I now ask what biaxial strain in the (010) plane brings the volume per atom of NbW2Mo3 (C2/m) to 16.23 Å³, allowing a tolerance of 0.03 Å³. To find out, I carried out a series of r2SCAN calculations in VASP. Calculations are available only at the following settings: -1.6, -0.8, 0, +0.8 and +1.6 %.

The first run, at 0 %, gives 16.11 Å³. It is known that stretching a crystal usually gives it more volume. With the current value too low, this points me towards +1.6 %, where the result is 16.38 Å³. The straight line through the previous two results meets the target near +0.71 %. I chose +0.8 % as the closest setting and obtained 16.24 Å³. This lies within the tolerance of the target, so I end the search here, after three runs.